Finding a crystal with a given electron affinity among films that contain sulfur

The search ran over 11 films that contain sulfur, looking for an electron affinity of 3.02 eV within 0.10 eV. Candidates were calculated one after another with PBEsol in GPAW 26.7.0. We did not relax the structures in these runs. That had been done beforehand with r2SCAN. Here is the band gap for each candidate, as known from earlier calculations.

| candidate | crystal structure | film | band gap (eV) |
|---|---|---|---|
| CaSO4(001) | Cmcm | 10.5 Å | 5.5 |
| ZrSO(100) | P4/nmm | 9.0 Å | 1.5 |
| PbSO3(010) | P2_1/m | 5.3 Å | 3.3 |
| ZrHfS4(100) | I-4m2 | 5.1 Å | 1.2 |
| HgGeS(11-20) | P3m1 | 8.9 Å | 0.6 |
| Pb2TeS(11-20) | R-3m | 8.9 Å | 1.1 |
| Zn2BeTeS2(010) | Imm2 | 5.9 Å | 1.1 |
| Pb2SeS(110) | P4/mmm | 6.0 Å | 1.5 |
| GaInTeS2(010) | Imm2 | 7.5 Å | 1.9 |
| ZrSeS(110) | Imma | 10.7 Å | 0.6 |
| Zn2BeSe2S(11-20) | P3m1 | 9.5 Å | 2.4 |

Among films that contain sulfur, earlier results showed a larger band gap mostly going with a smaller electron affinity, and that guided which candidate we picked.

First up was Zn2BeTeS2(010). Its electron affinity was 3.83 eV.

With the result above the target, we chose GaInTeS2(010), which had a larger band gap at 1.9 eV, and got 3.10 eV.

So this crystal was the one, and the search ended.